Target: a minimum direct gap of 4.0 eV within 0.2 eV, among 14 crystals that contain magnesium. Each candidate is calculated in turn with HSE03 in VASP 6.6.1. Crystal structures relaxed with PBE before these calculations.

Mean atomic mass, already known, for each candidate:

\begin{tabular}{lr}
\hline
candidate & mean atomic mass (u) \\
\hline
NaMgAs (P4/nmm) & 41 \\
MgSiAs2 (Pna2\_1) & 51 \\
Mg2FeH6 (Fm-3m) & 12 \\
MgHgS2 (P3m1) & 72 \\
MgZnTe2 (R3m) & 86 \\
SrMg2FeH8 (P-3m1) & 17 \\
Mg2Cd4TeS5 (P3m1) & 66 \\
MgO (wurtzite) & 20 \\
Mg2SeS (P3m1) & 40 \\
MgHf2ZnO6 (R3) & 54 \\
Mg2Pb3Se5 (I4/mmm) & 107 \\
Mg2Cd2SeS3 (Cmmm) & 56 \\
Mg3TeSeS (P3m1) & 52 \\
MgSnN2 (P3m1) & 43 \\
\hline
\end{tabular}

Previous results for crystals that contain magnesium mostly pair a higher mean atomic mass with a smaller minimum direct gap, and candidates are chosen accordingly. Starting with Mg2Pb3Se5: minimum direct gap 1.0 eV. Since the target is undershot, the next candidate is Mg2Cd2SeS3, whose mean atomic mass is lower at 56 u, and it returns 0.8 eV. The result for Mg2Cd2SeS3 runs against the rule of thumb, showing that more than mean atomic mass matters. The search continues. Since the result falls short, the next pick has a lower mean atomic mass: Mg2FeH6 at 12 u, yielding 3.9 eV. Close enough to 4.0 eV, so this is the crystal sought.